One at a time, 12 crystals that contain oxygen are calculated with PBEsol in VASP until one shows a mean nearest-neighbour distance of 2.1147 Å, within 0.0100 Å. The following table gives the known mean atomic mass of each candidate.

```json
[
  {"candidate": "NbV2IrO8", "structure": "Cmmm", "mean atomic mass (u)": 42.9},
  {"candidate": "Ba2SrSeO6", "structure": "Fm-3m", "mean atomic mass (u)": 53.7},
  {"candidate": "YSc3O6", "structure": "R3", "mean atomic mass (u)": 32.0},
  {"candidate": "Ba2SeO", "structure": "P4/mmm", "mean atomic mass (u)": 92.4},
  {"candidate": "MgIn2O4", "structure": "Imma", "mean atomic mass (u)": 45.4},
  {"candidate": "PdPtTeO", "structure": "Pmm2", "mean atomic mass (u)": 111.3},
  {"candidate": "BaZr3O6", "structure": "R32", "mean atomic mass (u)": 50.7},
  {"candidate": "Lu2Pb2O7", "structure": "Fd-3m", "mean atomic mass (u)": 79.7},
  {"candidate": "CaSn2PbO6", "structure": "P4mm", "mean atomic mass (u)": 58.1},
  {"candidate": "ZrNb2SiO8", "structure": "Pmm2", "mean atomic mass (u)": 36.1},
  {"candidate": "LuYTaNbO8", "structure": "P2", "mean atomic mass (u)": 55.5},
  {"candidate": "TaAlSn2O6", "structure": "Fm-3m", "mean atomic mass (u)": 54.1}
]
```

The choice is guided by earlier results for crystals that contain oxygen: in these, a higher mean atomic mass mostly comes with a larger mean nearest-neighbour distance. The first candidate is Ba2SeO, and its mean nearest-neighbour distance comes out as 3.0725 Å. Next, because the value is too high, comes YSc3O6, whose mean atomic mass of 32.0 u is lower. Its result is 2.0955 Å. By a linear estimate from the last two results, the target corresponds to a mean atomic mass of about 33.2 u. The closest remaining candidate, ZrNb2SiO8 at 36.1 u, gives 1.9617 Å. The result for ZrNb2SiO8 went the wrong way, which shows that the mean atomic mass is not the only thing that counts. The search continues from here. Next, because the value is too low, comes BaZr3O6, whose mean atomic mass of 50.7 u is higher. Its result is 2.1156 Å. The crystal thus meets the target within the tolerance, and the search ended.